### Adjusting the biaxial strain in the (110) plane until WSi2 (I4/mmm) has the wanted volume per atom

The question is at which biaxial strain in the (110) plane the volume per atom of WSi2 (I4/mmm) reaches 13.152 Å³, within 0.060 Å³. I answer it with LDA+SOC calculations in the unnamed code. Keep in mind that the setup allows -3, -1.5, 0, +1.5 and +3 % and nothing else.

Starting at +3 %, I get a value of 13.790 Å³. At this point the result is too high, and stretching a crystal usually gives it more volume. That points to 0 %, and the run there gives 13.134 Å³. That is within the tolerance, and the search stops here. Interpolating between the results, I estimate exactly 13.152 Å³ at about +0.08 %.